At which share of Sn replaced by Zr does the mean nearest-neighbour distance of SnO2 (C2/m) come to 1.999 Å, give or take 0.001 Å? We answer this with HSE06 runs in the unnamed plane-wave code. The available settings are limited to 0, 25, 50, 75 and 100 %, and the answer must be sought among these.

The first run, at 25 %, gives 1.985 Å. Too low so far. To see which direction helps, a second run at 0 %: 1.982 Å. Wrong way. A run at 50 %, on the opposite side, gives 1.990 Å. The last step went the right way but not far enough, so we went on to 75 %. It gives 1.995 Å. A straight line through the last two runs hits the target at about 95 %. The nearest available setting is 100 %, which gives 2.000 Å. Close enough to 1.999 Å, so we're done.

Below is the full list of runs described above, kept in run order.

```
share replaced (%)  mean nearest-neighbour distance (Å)
25                                                1.985
0                                                 1.982
50                                                1.990
75                                                1.995
100                                               2.000
```